The aim is to find the strain along [0001] under uniaxial stress at which the mean nearest-neighbour distance of Co2NiRu2Si10 (R3m) reaches 2.355 Å, within 0.001 Å, using SevenNet-0 calculations in SevenNet. Runs are possible only at the following settings: -1.5, -0.75, 0, +0.75 and +1.5 %.

The search begins at 0 %, which gives 2.352 Å. Our value at this stage is too low, and stretching a crystal usually moves its atoms apart. The next setting is therefore +0.75 %, with a result of 2.355 Å. With this result inside the tolerance, no further runs are needed.